At which biaxial strain in the (010) plane does the in-plane stress of ZnCdSn4O10 (Amm2) reach -2.01 GPa, within 0.40 GPa? MACE-MPA-0 calculations in MACE answer this. Runs are possible at -2, -1, +1 and +2 %, and at no other setting.

At +2 %, the first calculation yields 3.94 GPa. The current result is too high. We use the fact that more stretching needs more tensile stress and choose +1 % as the next setting. This run gives 2.01 GPa. A linear estimate puts the target at about -1.1 %. The closest available setting is -1 %, which yields -2.09 GPa. With this run the target -2.01 GPa is met within the tolerance. The search is complete after three runs.